Among 10 arsenic-doped crystals, we look for one whose change in volume per atom equals 5.58 %, within 0.20 %, calculating one candidate after another with r2SCAN+D3(BJ)-ATM in the unnamed code.

The table below collects the distance to the site's neighbours of the candidates from earlier calculations.

\begin{tabular}{lrrr}
\hline
candidate & crystal structure & defect & mean distance to neighbours (Å) \\
\hline
PdPtSi2 & P2\_1/m & As-doped, −3\% biaxial strain in the (010) plane, cell of 32 atoms & 2.65 \\
Mg3Nb6O11 & P-3m1 & As-doped, cell of 40 atoms & 2.49 \\
Mg2PN3 & Cmc2\_1 & As-doped, cell of 36 atoms & 2.16 \\
Bi2TeI & R-3m & As-doped, cell of 32 atoms & 2.83 \\
MoSeS & R3m & As-doped, −3\% biaxial strain in the (0001) plane, cell of 36 atoms & 2.52 \\
WSeS & P3m1 & As-doped, cell of 48 atoms & 2.54 \\
Ga2TeS2 & I4\_1md & As-doped, cell of 30 atoms & 2.42 \\
Cd3SeS2 & P3m1 & As-doped, cell of 24 atoms & 2.60 \\
HgSe & R3m & As-doped, −1.2\% biaxial strain in the (111) plane, cell of 32 atoms & 2.54 \\
NbSiC2 & P6\_3mc & As-doped, cell of 32 atoms & 2.43 \\
\hline
\end{tabular}

The search draws on earlier results for arsenic-doped crystals, which show that a larger distance to the site's neighbours mostly comes with a smaller change in volume per atom.

The search begins with As-doped WSeS. Its change in volume per atom comes out at −0.05 %. Too low, so we turn to As-doped Mg2PN3, whose distance to the site's neighbours of 2.16 Å is smaller. It gives 6.29 %. To bring the result down toward the target, we choose a larger distance to the site's neighbours: As-doped Ga2TeS2 with 2.42 Å, giving 1.11 %. The search closes without a result after three runs. To reach 5.58 %, the crystal needs distance to the site's neighbours between 2.16 Å and 2.42 Å, according to the results so far and the search rule. The untried candidates all fall outside that range. Of the computed crystals, As-doped Mg2PN3 gives the closest value, 6.29 %.